At which biaxial strain in the (10-10) plane does the density of Si4Ge (R3m) come to 2.990 g/cm³, within 0.006 g/cm³? I used Tersoff calculations in LAMMPS 22 Jul 2025 to find out. My runs can be set up at -1, 0, +1 and +2 % and nowhere else.

A first calculation at −1 % gives 3.035 g/cm³. So far the value is too high. Since stretching a crystal usually lowers its density, I moved to 0 %, which gives 2.994 g/cm³. That result lies close enough to the target of 2.990 g/cm³, and the search stops after two runs.